This search covers 11 films with (110) faces that contain selenium. The aim is an electron affinity of 3.68 eV, with a tolerance of 0.10 eV, and the electron affinity is computed with r2SCAN in GPAW for one candidate at a time. The table below lists the band gap of each candidate, taken from earlier calculations.

```json
[
  {"candidate": "Ga2SeS(110)", "crystal structure": "Pmn2_1", "film": "10.4 Å", "band gap (eV)": 1.77},
  {"candidate": "Mg2SeS(110)", "crystal structure": "P4/mmm", "film": "13.3 Å", "band gap (eV)": 2.97},
  {"candidate": "SnSeS(110)", "crystal structure": "Imma", "film": "10.6 Å", "band gap (eV)": 0.85},
  {"candidate": "Cd3TeSe2(110)", "crystal structure": "Cmc2_1", "film": "13.0 Å", "band gap (eV)": 1.62},
  {"candidate": "LiGaSe2(110)", "crystal structure": "I-42d", "film": "4.2 Å", "band gap (eV)": 3.02},
  {"candidate": "CaSe(110)", "crystal structure": "rock salt", "film": "12.5 Å", "band gap (eV)": 2.29},
  {"candidate": "Pb2TeSe(110)", "crystal structure": "P4mm", "film": "12.7 Å", "band gap (eV)": 1.07},
  {"candidate": "ZnSe(110)", "crystal structure": "zinc blende", "film": "11.9 Å", "band gap (eV)": 2.25},
  {"candidate": "Na2Se(110)", "crystal structure": "antifluorite", "film": "19.3 Å", "band gap (eV)": 2.52},
  {"candidate": "CdSe(110)", "crystal structure": "zinc blende", "film": "6.5 Å", "band gap (eV)": 1.85},
  {"candidate": "TlCuSe2(110)", "crystal structure": "I-42d", "film": "6.2 Å", "band gap (eV)": 0.34}
]
```

Among films with (110) faces that contain selenium, a larger band gap has mostly gone together with a smaller electron affinity in earlier results. That trend helps decide which candidate to try next.

We started with LiGaSe2(110), which gives 3.36 eV. The result is below the target, which points to a crystal with a smaller band gap. Next is Na2Se(110) (2.52 eV), giving 2.28 eV. The result for Na2Se(110) moved away from the target, against the rule of thumb, so the band gap is not all that counts. Since the value is too low, we picked Pb2TeSe(110), which has a smaller band gap of 1.07 eV. The result is 3.61 eV. The result lies close enough to 3.68 eV, which makes this crystal the one we wanted. The search ended after three runs.